Searching films with (010) faces for a target ionisation energy

Goal of this workflow: among 11 films with (010) faces, find one whose ionisation energy is within 0.04 eV of 4.84 eV. The candidates are calculated one at a time in GPAW at the PBEsol level. The structures used here were relaxed beforehand with r2SCAN. For reference, the candidates and their band gaps from earlier calculations are:

```
candidate,crystal structure,film,band gap (eV)
BiSeI(010),Pnma,4.2 Å,2.07
Ga2In2SbAs3(010),Cm,6.3 Å,0.30
GaIn2SbAs2(010),Cm,8.6 Å,0.95
Zn2BeTeS2(010),Imm2,3.9 Å,2.15
Cd4TeSeS2(010),Cm,8.6 Å,1.56
SiGe(010),Ama2,"11.1 Å, H-capped",1.01
ZnWO4(010),P2/c,11.4 Å,2.84
MgCd2Te2Se(010),Cm,9.0 Å,1.77
MgCdHgTe3(010),Imm2,9.2 Å,1.32
Cd3SeS2(010),Imm2,6.3 Å,1.53
GaInTeS2(010),Imm2,7.5 Å,1.89
```

In earlier results for films with (010) faces, the ionisation energy was mostly higher where the band gap was larger. We use that to pick the next candidate.

1. First up is BiSeI(010). The calculation gives an ionisation energy of 5.77 eV.
2. That is too high, so we move to a crystal with a smaller band gap: MgCdHgTe3(010), at 1.32 eV. It gives 5.31 eV.
3. A straight line through the last two results puts the target at a band gap of about 0.55 eV. Of the candidates left, Ga2In2SbAs3(010) comes nearest with 0.30 eV, and it gives 4.87 eV.

The result lies within the tolerance, which makes this crystal the answer.